Among 12 crystals that contain lithium, one is wanted with a volume per atom of 22.513 Å³, give or take 0.400 Å³. The volume per atom comes from PBE+D3(BJ) calculations in VASP 6.6.1, run for one candidate at a time. The mean atomic mass of each candidate is already known and listed below.

```
candidate	structure	mean atomic mass (u)
LiGaCl4	C2/m	36
Li2Be2SeC	P4mm	20
LiMo3Se6	P-3m1	77
Li2ICl	P4mm	44
CaLi2SnO4	P-3m1	30
LiGaBr4	Cmmm	66
LiLu	CsCl type	91
LiAlBrN	R3m	32
LiMgF3	cubic perovskite	18
Li2Ag4S3	P-3m1	60
LiVBrN	P-6m2	38
LiYPCl	R3m	41
```

Among crystals that contain lithium, a higher mean atomic mass has mostly gone with a larger volume per atom in earlier results. That is a useful guide for picking the next candidate.

The search starts with Li2Be2SeC, which gives 10.602 Å³.

Too low. Moving to a higher mean atomic mass, the next choice is LiMo3Se6 (77 u), which yields 18.336 Å³.

The value falls short, so the search turns to LiLu, whose mean atomic mass is higher at 91 u. Its result is 22.691 Å³.

This is the crystal that was being looked for, so the search ends here.